The question here is which pressure gives SnSiO4 (Pmmm) a volume per atom of 10.16 Å³, within 0.03 Å³. We calculate the volume per atom with rigid-ion Morse, using LAMMPS. We can only run the calculations at 0, 5, 10 and 20 GPa.

The search starts at 5 GPa, where the result is 9.98 Å³.

The current value is too low, and pressure lowers the volume per atom. The next setting is therefore 0 GPa. It returns 10.17 Å³.

This meets the target of 10.16 Å³ within the tolerance, and the search finishes after two runs.

By interpolation between the runs, the value of exactly 10.16 Å³ corresponds to about 0.26 GPa.